Using the unnamed code at the r2SCAN level, we calculate the lattice thermal conductivity at 300 K of 11 crystals that contain gallium one at a time until a value of 82.2 W/(m K), within 3.0 W/(m K), is found.

The table below gives the Debye temperature of each candidate, taken from previous calculations.

```
candidate,elastic Debye temperature (K)
GaAlN2 (Pmn2_1),758.36
GaAgSe2 (I-42d),201.47
GaAs (zinc blende),349.82
Al2GaInSb4 (P-4m2),260.89
Ga2SbP (P-4m2),336.12
Ga2InN3 (Imm2),525.86
Ga3As2P (I-4m2),378.70
GaAlAs2 (P-4m2),373.44
Ga2InAs2P (P3m1),327.01
Al2GaSbAs2 (P3m1),340.88
Ga2Ru (Fddd),446.24
```

Previous results for crystals that contain gallium reveal a positive correlation: those with a higher Debye temperature mostly exhibit a higher lattice thermal conductivity at 300 K. This informs the order of evaluation.

For the first candidate, Ga2InAs2P, the calculated lattice thermal conductivity at 300 K is 19.0 W/(m K). With the value too low, a higher Debye temperature is sought, and Ga2InN3 (525.86 K) is selected. It returns 81.0 W/(m K). Agreement with 82.2 W/(m K) is achieved within the tolerance, identifying this crystal as the one sought.